## Search among crystals of three elements for a given entropy at 298 K

Question: which of the 15 crystals of three elements has an entropy at 298 K of 28.82 J/(K·mol of atoms), within 0.90 J/(K·mol of atoms)? The entropy at 298 K is calculated with PET-OMAD-S in UPET, one candidate at a time. The table lists the mean nearest-neighbour distance of each candidate as obtained in earlier calculations.

```
candidate     structure  mean nearest-neighbour distance (Å)
Al2AsP              R3m                                2.392
ScIn2N3           P-3m1                                2.283
VFeSb      half-Heusler                                2.478
MgAgSn     half-Heusler                                2.790
TiNbMo2            Cmmm                                2.693
Rb2HgO2          I4/mmm                                2.276
Ga2InP3            Imm2                                2.383
BaClF            P4/nmm                                2.813
TaRuSb     half-Heusler                                2.652
Mg3TiB8          P6/mmm                                1.992
Hf3TaC4           Pm-3m                                2.280
SrPb3Se4          Pm-3m                                3.065
SrMoO4           I4_1/a                                1.908
Li3AgBr4          Pm-3m                                2.767
Ru3OsSi4          Im-3m                                2.525
```

Among crystals of three elements, a larger mean nearest-neighbour distance has mostly gone with a higher entropy at 298 K in earlier results. The choice of candidate follows this trend.

First candidate: MgAgSn, with an entropy at 298 K of 39.83 J/(K·mol of atoms).

Too high, so a crystal with a smaller mean nearest-neighbour distance is next: VFeSb, with mean nearest-neighbour distance 2.478 Å. It gives 28.12 J/(K·mol of atoms).

The result matches the target 28.82 J/(K·mol of atoms), so this is the crystal looked for. The search stops after two runs.